### A target effective electron mass among crystals that contain gallium

Among 12 crystals that contain gallium, the aim is to find one whose effective electron mass equals 0.140 mₑ to within 0.010 mₑ. Candidates are calculated one after another with PBEsol in VASP. The geometries had been optimized with PBE prior to the calculations reported here.

Earlier calculations give the band gap of each candidate, listed in the following table.

```
candidate,band gap (eV)
BeAlGaO4 (P2_1/m),3.260
ScZn2Ga3O8 (R-3m),2.318
YSc2GaN4 (R3m),0.474
LuGaIn2O6 (R3),1.887
Al2GaInN4 (Pm),1.544
AlGaInN3 (P3m1),0.754
GaIn2BiO6 (R3),1.956
Al5GaInAs6P (Cm),1.065
Sc3AlGa2N6 (Cm),2.373
Al2GaInN4 (Cm),1.729
Ga7Sb3P4 (R3),0.553
ScAlGa2N4 (P-42m),2.358
```

Earlier results for crystals that contain gallium show that those with a larger band gap mostly have a larger effective electron mass. This guides the choice of candidates.

The calculation for LuGaIn2O6, taken first, yields 0.232 mₑ.

This result is too high, so the next candidate has a smaller band gap: Al2GaInN4 (Pm), with 1.544 eV. It gives 0.204 mₑ.

A straight line through the previous two results reaches the target at a band gap of about 0.760 eV. Calculating AlGaInN3, the closest remaining candidate at 0.754 eV, gives 0.134 mₑ.

This crystal fulfils the condition, which concludes the search.